Which of the crystals of space group P3m1 that contain nitrogen has the wanted Young's modulus?

Which of 12 crystals of space group P3m1 that contain nitrogen has a Young's modulus of 569.21 GPa, within 20.00 GPa? We calculate the Young's modulus with PBEsol in the unnamed code, one candidate at a time.

For each candidate, the formation energy is available from earlier calculations:

| candidate | formation energy (eV/atom) |
|---|---|
| TaSiN2 | -0.83 |
| RuWN2 | 0.06 |
| YSc3Al4In4N12 | -0.93 |
| AlIn3As3N | -0.05 |
| Ga2In4As3N3 | 0.05 |
| TiV2MoN4 | -1.20 |
| GaIn3N4 | -0.09 |
| Ta2Nb2CN | -0.79 |
| TaMo2CN2 | -0.64 |
| Hf2NbC2N | -1.15 |
| HfTa2CN2 | -1.16 |
| V2WCN2 | -0.89 |

Among crystals of space group P3m1 that contain nitrogen, a higher formation energy has mostly gone with a lower Young's modulus in earlier results. This guides which candidate to try next.

The search begins with Ta2Nb2CN, for which the Young's modulus is 327.29 GPa. The result lies below the target, so we pick TiV2MoN4, whose formation energy of -1.20 eV/atom is lower. Its result is 572.09 GPa. With this result inside the tolerance, the search stops here, after two runs.